# Searching crystals that contain oxygen for a target minimum direct gap

The target is a minimum direct gap of 6.4 eV, with a tolerance of 0.2 eV. We compute candidates from 13 crystals that contain oxygen one after the other, using AM05 in Quantum ESPRESSO. The crystal structures stem from an earlier relaxation with PBEsol.

The candidates and their known mean atomic mass are:

```json
[
  {"candidate": "LaYAl2O6", "structure": "R32", "mean atomic mass (u)": 37.78},
  {"candidate": "GaInCdO4", "structure": "R3m", "mean atomic mass (u)": 51.56},
  {"candidate": "Na2TaNbO6", "structure": "R3", "mean atomic mass (u)": 41.58},
  {"candidate": "AlHO2", "structure": "Pnma", "mean atomic mass (u)": 15.00},
  {"candidate": "HfSnO4", "structure": "P-4m2", "mean atomic mass (u)": 60.20},
  {"candidate": "Ba2TiSnO6", "structure": "Amm2", "mean atomic mass (u)": 53.72},
  {"candidate": "TiO2", "structure": "P3_221", "mean atomic mass (u)": 26.62},
  {"candidate": "BiO2", "structure": "C2/c", "mean atomic mass (u)": 80.33},
  {"candidate": "LiBe2BO3F2", "structure": "R32", "mean atomic mass (u)": 13.53},
  {"candidate": "Sc2ZrPbO6", "structure": "I-42m", "mean atomic mass (u)": 48.43},
  {"candidate": "BaTi2PbO6", "structure": "Amm2", "mean atomic mass (u)": 53.63},
  {"candidate": "Sr2HfTiO6", "structure": "Pmm2", "mean atomic mass (u)": 49.76},
  {"candidate": "AgNbO3", "structure": "cubic perovskite", "mean atomic mass (u)": 49.75}
]
```

Among crystals that contain oxygen, a higher mean atomic mass has mostly gone together with a smaller minimum direct gap in earlier results, and the search makes use of this.

The first candidate is Sr2HfTiO6, and its minimum direct gap comes out as 2.8 eV. Since the result is too low, we go to a lower mean atomic mass: LiBe2BO3F2, at 13.53 u, gives 6.4 eV. That is within the tolerance, so the search has found its crystal.